We now ask which of 8 crystals that contain fluorine has a band gap of 6.292 eV, within 0.200 eV. The band gap is calculated with revPBE in SIESTA 5.4.2, one candidate at a time. For every candidate the mean atomic mass is known in advance, as listed below.

```
candidate            mean atomic mass (u)
CsCuF2 (R-3m)                        58.6
ZrNF (half-Heusler)                  41.4
HfMoN2F2 (P-4m2)                     56.7
CaMgF4 (P4/mmm)                      23.4
CaF2 (Pmc2_1)                        26.0
CdSnF6 (R-3)                         43.1
NbSF2 (P4/mmm)                       40.7
CsNaF2 (R-3m)                        48.5
```

Earlier results for crystals that contain fluorine show that those with a higher mean atomic mass mostly have a smaller band gap. We use this to guide the choice of candidates.

For CsCuF2, the first crystal we calculate, the band gap is 0.631 eV. Since the value is too low, the next candidate should have a lower mean atomic mass. We take CaF2, with 26.0 u, which gives 6.304 eV. With this, the target of 6.292 eV is met, and the search among the crystals ends.